### Adjusting biaxial strain in the (001) plane to reach a specified in-plane stress in Nb5C2N3 (Immm)

The aim is to find the biaxial strain in the (001) plane at which Nb5C2N3 (Immm) has an in-plane stress of −6.883 GPa, within 1.000 GPa. Each run is a PBE calculation in VASP. The available settings are -2.4, -1.2, +1.2 and +2.4 %, and runs at any other setting are not possible.

A first calculation at +2.4 % yields 12.051 GPa. The current value is too high. Since more stretching needs more tensile stress, the next run uses +1.2 %, which gives 6.156 GPa. The last two results, joined by a straight line, reach the target at about −1.5 %. At −1.2 %, the nearest available setting, the result is −6.613 GPa. This is within the tolerance, and the search ends after three runs.

The runs are summarized below in the order in which they were performed.

| strain (%) | in-plane stress (GPa) |
|---|---|
| 2.4 | 12.051 |
| 1.2 | 6.156 |
| −1.2 | −6.613 |